We calculate the volume per atom of 12 crystals that contain germanium one by one with PBEsol in SIESTA 5.4.2 until one lands within 0.50 Å³ of 24.24 Å³. The table below lists the known mean atomic mass of each candidate.

\begin{tabular}{lr}
\hline
candidate & mean atomic mass (u) \\
\hline
Hf5GeN8 (Pm) & 77 \\
ZnGeN2 (P3m1) & 42 \\
GeSnSeS (Pm) & 76 \\
GeSiO3 (cubic perovskite) & 30 \\
GeSn2C (Pmm2) & 81 \\
Ge4SnS5 (Cm) & 57 \\
MgGeAsP (I2\_12\_12\_1) & 51 \\
SiGePb6O2 (P4/mmm) & 138 \\
BaAlGeF (P4/nmm) & 64 \\
Sr6GeO8 (Fm-3m) & 48 \\
HfNiSi2Ge2 (F222) & 73 \\
TiPtGe (half-Heusler) & 105 \\
\hline
\end{tabular}

The choice draws on earlier results for crystals that contain germanium: where the mean atomic mass is higher, the volume per atom is mostly larger as well.

The search begins with HfNiSi2Ge2. Its volume per atom comes out at 15.16 Å³. The result falls short of the target. We move to a higher mean atomic mass and take TiPtGe (105 u), which yields 17.42 Å³. To raise the value, we pick a crystal with a higher mean atomic mass, SiGePb6O2 at 138 u. It gives 24.47 Å³. The result lies within the tolerance, so this is the crystal we look for, found after three runs.